# Screening of crystals that contain barium for a specified formation energy

Among 14 crystals that contain barium, a crystal with a formation energy of -1.1908 eV/atom, within 0.1000 eV/atom, was sought by calculating the formation energy of one candidate after another with r2SCAN in the unnamed plane-wave code.

Values of the mean nearest-neighbour distance from earlier calculations are available for all candidates and are given in the table.

```
candidate   structure  mean nearest-neighbour distance (Å)
BaMgIn3         I-4m2                                 3.08
Ba3LaPb2         Immm                                 3.54
Ba6Ni5O15         R32                                 2.03
BaIn2          P4/nmm                                 3.26
Ba2CuS3           P-6                                 2.48
BaHfS3       P6_3/mmc                                 2.72
BaWS4          I4_1/a                                 2.37
BaCa3Cl4F4       I4mm                                 2.59
BaCaZr2O6        Cmmm                                 2.20
Ba3Tl2O6       I4/mmm                                 2.30
BaSb            P-6m2                                 3.28
Ba2Sc3GaO8         P3                                 2.04
BaSrZrHfO6      F-43m                                 2.25
Ba2GaOsO6       Fm-3m                                 2.16
```

In earlier results for crystals that contain barium, the mean nearest-neighbour distance and the formation energy mostly rise together, and this relation guided which candidate came next.

1. The initial candidate, Ba3Tl2O6, has a calculated formation energy of -1.9427 eV/atom.
2. Since the value falls short of the target, the next candidate is BaCa3Cl4F4, whose mean nearest-neighbour distance is larger at 2.59 Å. Its result is -3.5064 eV/atom.
3. For BaCa3Cl4F4, the value went in the opposite direction to that expected, so the mean nearest-neighbour distance alone does not determine the outcome. As the value is below the target, Ba3LaPb2 is chosen next for its larger mean nearest-neighbour distance of 3.54 Å, and it gives -0.6131 eV/atom.
4. A linear estimate from the two latest results places the target near a mean nearest-neighbour distance of 3.35 Å. The nearest remaining crystal is BaSb (3.28 Å), which yields -1.2059 eV/atom.

This crystal is therefore the one that was sought, and the search ended there.